## Searching crystals that contain arsenic for a target density

Which of 10 crystals that contain arsenic has a density of 4.920 g/cm³, within 0.100 g/cm³? The density is calculated with PBEsol in SIESTA, one candidate at a time.

The mean atomic mass of each candidate is already known and is listed below.

| candidate | structure | mean atomic mass (u) |
|---|---|---|
| Au2PbAsP | Amm2 | 141.4 |
| GaAl3As4 | R3m | 56.3 |
| Ga3In3As5P | P1 | 79.9 |
| In7As3P4 | R3m | 82.3 |
| GaInSbAs | Pmm2 | 95.3 |
| Al2GaAsP2 | P3m1 | 43.4 |
| LaAs | P6_3/mmc | 106.9 |
| MnNiAsBr | P3m1 | 67.1 |
| NaMgAs | P4/nmm | 40.7 |
| AlIn6As2P5 | R3m | 72.9 |

Since earlier results for crystals that contain arsenic show a higher mean atomic mass mostly going with a higher density, the mean atomic mass is used to guide the choice.

NaMgAs is calculated first. Its density is 2.945 g/cm³.

The result is too low. Turning to a higher mean atomic mass, the next candidate is MnNiAsBr (67.1 u), which gives 6.639 g/cm³.

The last two results, joined by a straight line, point to a mean atomic mass of about 54.8 u. Running GaAl3As4 (56.3 u), the nearest remaining, gives 4.010 g/cm³.

The search stops without a match. Based on the values obtained so far, a suitable crystal would need a mean atomic mass from 56.3 u to 67.1 u, and no remaining candidate has one in that range. Of the crystals computed, GaAl3As4 came nearest, with 4.010 g/cm³.